The search covers 12 crystals of space group P2_1/c. The goal is a band gap within 0.30 eV of 5.77 eV, computed with r2SCAN in VASP for one candidate after another. Each candidate's mean nearest-neighbour distance is already available from earlier calculations, as shown here.

```
candidate,mean nearest-neighbour distance (Å)
Ag2Te,2.86
Na3LuF6,2.16
SiS2O6,1.57
IrBi2,2.73
RbBS3,2.21
HfSiO4,1.82
TiSiO4,1.80
ZrHfO4,2.08
ZrSiO4,1.82
IrRuO4,1.98
NaHSO4,1.45
HfSe2,2.66
```

The choice follows a trend from earlier results for crystals of space group P2_1/c: where the mean nearest-neighbour distance is larger, the band gap is mostly smaller. The search starts with HfSiO4, which yields 3.67 eV. The last result is below the target, so NaHSO4 follows, whose mean nearest-neighbour distance of 1.45 Å is smaller. It yields 6.54 eV. The last two results, joined by a straight line, point to a mean nearest-neighbour distance of roughly 1.55 Å. Among those left, SiS2O6 is closest at 1.57 Å, and its result is 5.94 eV. This crystal is the match, and the search concludes.